# Finding the pressure at which BaSrO2 (P4/mmm) reaches a chosen lattice parameter a

This part asks at which pressure the lattice parameter a of BaSrO2 (P4/mmm) comes to 3.708 Å, with a tolerance of 0.007 Å. To answer this, calculations were run with AM05 in ABINIT 10.8.3. No settings other than 0, 3, 6 and 12 GPa can be used in the calculations.

The search starts at 0 GPa, where the result is 3.789 Å.

At this stage the value is too high. Since pressure usually shortens the lattice parameters, the search moved to 6 GPa, and the calculation there gave 3.707 Å. This is within the tolerance of the target, so the search ends here.